This section determines the share of Ga replaced by Al at which ScGa3In2N6 (Cm) attains a mean nearest-neighbour distance of 2.025 Å, with a tolerance of 0.002 Å. All runs use PBE in VASP. Calculations can be run only at the settings 0, 33.3, 66.7 and 100 %.

The search starts at 33.3 %, where the value is 2.004 Å. This is too low. One run does not show which way to go, so a second run follows at 0 %. It gives 2.026 Å. The result falls within the tolerance around the target. The search is complete after two runs.